# Tuning the density of TiCr3Mo4N8 (P3m1) by pressure

The target is a density of 7.886 g/cm³ for TiCr3Mo4N8 (P3m1), with a tolerance of 0.009 g/cm³. The pressure is varied between runs, each calculated with r2SCAN in VASP. At settings other than 0, 2, 4, 6 and 8 GPa, no runs could be done.

A first run is made at 0 GPa. It gives 7.821 g/cm³.

The current result is too low, and pressure raises the density. This fixes the side on which the next setting is chosen. At 2 GPa the calculation gives 7.865 g/cm³.

The change was in the right direction but insufficient, so the setting is moved further to 4 GPa. This gives 7.909 g/cm³.

The target of 7.886 g/cm³ falls between the results for 2 GPa and 4 GPa, two adjacent settings, and outside the tolerance of both. The result for 2 GPa, 7.865 g/cm³, is the closer. Connecting the two results by a straight line gives about 3.0 GPa as the point where the target is reached.